Question: at which biaxial strain in the (11-20) plane does the volume per atom of MnSe (R-3m) reach 18.204 Å³, within 0.040 Å³? Calculations with PBEsol in the unnamed plane-wave code answer it. Runs are available only at -2, -1, 0, +1 and +2 %.

The first run is at +1 %. It gives 18.787 Å³.

The value so far is too high. Since stretching a crystal usually gives it more volume, the next setting is −1 %. It gives 18.333 Å³.

A straight line through the two latest runs meets the target at about −1.6 %. At −2 %, the nearest setting, the run gives 18.114 Å³.

The search ends without a match. −2 % and −1 % are neighbours, and 18.204 Å³ falls between their results. Neither is close enough. Closest: −2 % at 18.114 Å³. Linear interpolation puts the target near −1.6 %.